This section describes how I searched for the biaxial strain in the (001) plane at which the mean nearest-neighbour distance of TaCo3Ni3Mo (Pm) equals 2.4870 Å within 0.0030 Å, with calculations at the PET-OMat-S level in UPET 0.3.1. Only -2.25, -1.5, -0.75 and 0 % can be used as settings.

I started at 0 %, which gives 2.4954 Å. I found the value to be too high. As stretching a crystal usually moves its atoms apart, the next setting to try was −0.75 %, and it gave 2.4819 Å. No available setting meets the tolerance. The target of 2.4870 Å lies between the results for −0.75 % and 0 %, which are neighbouring settings, but neither is close enough. The closer of the two is −0.75 %, with 2.4819 Å. A straight line between the two results reaches the target at about −0.47 %.